Our task is to find the share of Ga replaced by Al at which Ga4AsP3 (Cm) has a volume per atom of 21.025 Å³, within 0.020 Å³. Calculations with PBEsol, run in the unnamed code, will answer it. Only the settings 0, 25, 50, 75 and 100 % are open to calculation, and no values in between can be tried.

At 25 %, the starting point, the result is 20.796 Å³. The value is too low, but from one run we cannot tell the direction. So we try 0 %, which gives 20.708 Å³. A linear estimate from the last two runs puts the target near 90 %. The nearest setting we can use is 100 %, and it gives 21.025 Å³. We have our answer: 100 %, giving 21.025 Å³. It took three runs to get there.